Looking through films that contain sulfur for a set ionisation energy

Which of 11 films that contain sulfur has an ionisation energy of 6.1 eV, within 0.1 eV? The ionisation energy is calculated with LDA in GPAW, one candidate at a time. These calculations start from structures relaxed with PBEsol. For each candidate, the band gap comes from earlier calculations. They are listed below.

| candidate | crystal structure | film | band gap (eV) |
|---|---|---|---|
| GaCuS2(11-20) | P3m1 | 3.7 Å | 1.962 |
| Bi4Te3S3(010) | Cm | 8.4 Å | 0.835 |
| As2Te2S(010) | Cm | 3.9 Å | 1.186 |
| Sn2TeS(010) | Cm | 8.5 Å | 0.681 |
| ScInTeS(11-20) | – | 7 Å, Te at the surface | 0.746 |
| ZnGa2S4(101) | – | 9 Å, S at the surface | 1.965 |
| Cd2SeS(110) | P4/mmm | 5.5 Å | 0.505 |
| SnS(110) | Pnma | 5.6 Å | 0.831 |
| SrSnS3(010) | Pnma | 7.7 Å | 0.947 |
| K3S2Cl3O7(010) | – | 8 Å, S at the surface | 3.306 |
| Hg3SeS2(110) | – | 12 Å, Se at the surface | 0.282 |

In earlier results for films that contain sulfur, those with a larger band gap mostly had a higher ionisation energy. This rule shapes which candidate comes next.

We start with Sn2TeS(010). The calculation gives 4.6 eV.

The result is too low. The next pick is ZnGa2S4(101), with a larger band gap of 1.965 eV. It returns 6.5 eV.

A straight line through the last two results puts the target at a band gap of about 1.695 eV. Of the candidates left, GaCuS2(11-20) comes nearest, at 1.962 eV. It gives 5.8 eV.

The search ends here without a match. Judging by the results so far and the rule that guided the search, the wanted crystal should have a band gap between 1.962 eV and 1.965 eV. None of the untried candidates falls in that range. The closest result came from GaCuS2(11-20), with 5.8 eV.